For HfTiO4 (I4_1md), the strain along [001] under uniaxial stress is adjusted until the mean nearest-neighbour distance comes to 1.976 Å, within 0.001 Å. The mean nearest-neighbour distance is calculated with rev-vdW-DF2 in VASP 6.6.1. Runs are available only at 0, +1.2, +2.4 and +3.6 %.

The search starts at +1.2 %. The result is 1.982 Å. The last result was too high. The next setting was chosen on the side indicated by a known effect. That effect is that stretching a crystal usually moves its atoms apart. With 0 %, the value is 1.976 Å. The search finished after two runs. The last result is within the tolerance.